### Fermi velocity of AlRu (CsCl type) as a function of strain along [001] under uniaxial stress

The strain along [001] under uniaxial stress is varied until the Fermi velocity of AlRu (CsCl type) equals 5.44 ×10⁵ m/s to within 0.01 ×10⁵ m/s. Each run is a calculation with PBE in CP2K. Calculations are available only at the following settings: -2.4, -1.2, 0, +1.2 and +2.4 %.

At 0 %, the starting point, the calculation returns 5.51 ×10⁵ m/s.

Being above the target, this result calls for a second run to show the direction of change. At -2.4 %, the value is 5.58 ×10⁵ m/s.

A linear estimate based on the last two results places the target near +2.4 %. The run is made at the closest available setting, +2.4 %, and yields 5.44 ×10⁵ m/s.

This value agrees with the target of 5.44 ×10⁵ m/s within the tolerance, so no further run is required.